### Tuning the lattice parameter a of Sc3InN4 (Pmmm) through the share of Sc replaced by Al

Using the unnamed code and r2SCAN, we look for the share of Sc replaced by Al at which the calculated lattice parameter a of Sc3InN4 (Pmmm) equals 3.09 Å, allowing a deviation of 0.01 Å. Keep in mind that runs are available only at 0, 33.3, 66.7 and 100 %, so the answer has to be one of these values.

A first run at 100 % gives a value of 2.96 Å.

Run one took an extreme setting and fell short. Settings on one side are all that is left. Trying 66.7 % gives 3.09 Å.

The result is within the accepted tolerance, so we can stop.